Among 13 crystals of three elements, we search for one with a maximum atomic spin moment of 3.66 μB within 0.20 μB, calculating each candidate separately with PBE+U in VASP 6.6.1. For each candidate, the volume per atom from earlier calculations is listed here.

| candidate | structure | volume per atom (Å³) |
|---|---|---|
| Gd3Ni13C2 | P6/mmm | 12.90 |
| K2Fe6O7 | Pnnm | 14.33 |
| EuIn6Fe6 | Immm | 17.84 |
| Na4CrF7 | F-43m | 17.26 |
| CrSbF7 | P2_1/m | 13.96 |
| Gd3Zn7Au4 | Immm | 19.31 |
| V2Rh4O9 | Pbam | 11.93 |
| Ti2Cr2O7 | C2/m | 12.59 |
| LuCoF6 | P4_2/mcm | 11.71 |
| Gd2Ga8Rh | P4/mmm | 19.26 |
| LiVF5 | C2/c | 13.93 |
| EuZn4Cu | Cmmm | 18.76 |
| Ni3As2O8 | Cmce | 10.91 |

Since earlier results for crystals of three elements show that a larger volume per atom mostly comes with a larger maximum atomic spin moment, the volume per atom serves as a guide.

1. The first candidate is Gd2Ga8Rh, whose maximum atomic spin moment comes out as 6.91 μB.
2. To bring the value down, K2Fe6O7 is calculated (volume per atom 14.33 Å³, smaller): 3.69 μB.

With this crystal the search ends after two runs.